### Choice of a crystal with a prescribed volume per atom from crystals that contain platinum

Which of 12 crystals that contain platinum comes to a volume per atom of 16.22 Å³, within 0.20 Å³? Calculations with PET-OMat-S in UPET, made one candidate at a time, answer this.

For all candidates the mean atomic mass is known beforehand, as shown here.

| candidate | mean atomic mass (u) |
|---|---|
| LuPtBi (half-Heusler) | 193.01 |
| CoPd2Pt (P2/m) | 116.71 |
| Al5CoPt3Ru (Amm2) | 88.02 |
| Hf2PtWSi4 (Pm) | 106.03 |
| Ce2Pt3Ru3B4 (P6/mmm) | 100.99 |
| FePtB2 (Amm2) | 68.14 |
| Co4NiCu2Pt (P2/m) | 77.07 |
| Ti2Co3PtSi2 (Pm) | 65.47 |
| Ni3Pd2PtSiGe2 (Pm) | 84.15 |
| Pt6Si2Pb (P-6) | 159.32 |
| Mn3Co3Pt2 (P4mm) | 91.47 |
| CoCuPt (I4mm) | 105.85 |

Earlier results for crystals that contain platinum show that those with a higher mean atomic mass mostly have a larger volume per atom, and I used this to guide the choice.

A first calculation for FePtB2 gave 9.45 Å³. With the result too low, a higher mean atomic mass was called for, and Pt6Si2Pb (159.32 u) came next, giving 16.38 Å³. This crystal is the one that was sought, and the search ended after two runs.